Which of 8 crystals of three elements has an effective hole mass of 1.555 mₑ, within 0.090 mₑ? We calculate the effective hole mass with mBJ in VASP, one candidate at a time. All structures enter these calculations after a prior relaxation with PBEsol. The starting point is the band gap of each candidate, which earlier calculations supply as follows.

| candidate | structure | band gap (eV) |
|---|---|---|
| K3LiGe4 | Pnma | 1.849 |
| Hf5GeN8 | Pm | 2.333 |
| AlInO3 | R3c | 4.276 |
| SiSn3O8 | C2/m | 2.832 |
| GeTeO4 | Cmmm | 1.202 |
| Na2PtS2 | Immm | 1.655 |
| MgCdSe2 | P3m1 | 2.651 |
| LiBiO3 | R-3 | 2.386 |

The choice of candidates draws on earlier results for crystals of three elements: within this group, a larger effective hole mass mostly accompanies a larger band gap.

A first calculation, for SiSn3O8, returns 1.948 mₑ.

This result is too high, so we turn to a crystal with a smaller band gap: LiBiO3, whose band gap is 2.386 eV. It gives 2.916 mₑ.

Here LiBiO3 departs from the expected trend and moves away from the target, so more than the band gap matters. The search continues. We are above the target and move to Na2PtS2, whose band gap of 1.655 eV is smaller. This gives 1.512 mₑ.

With this crystal the search reaches its goal. It takes three runs in all.